The maximum atomic spin moment of Co4Ni2Ru (Cm) was calculated with VASP at the PBEsol level for several values of the biaxial strain in the (010) plane, until a value of 1.61 μB was reached within 0.01 μB. No runs are possible at settings other than -1.6, -0.8, 0, +0.8 and +1.6 %.

A value of 1.58 μB resulted from the initial run at 0 %.

The value was too low. To establish the direction of the change, a further run was carried out at -1.6 %, which gave 1.50 μB.

A linear estimate based on the last two results places the target near +0.60 %. The closest available setting is +0.8 %, at which 1.61 μB was obtained.

This result agrees with the target within the tolerance, so that no further runs were required.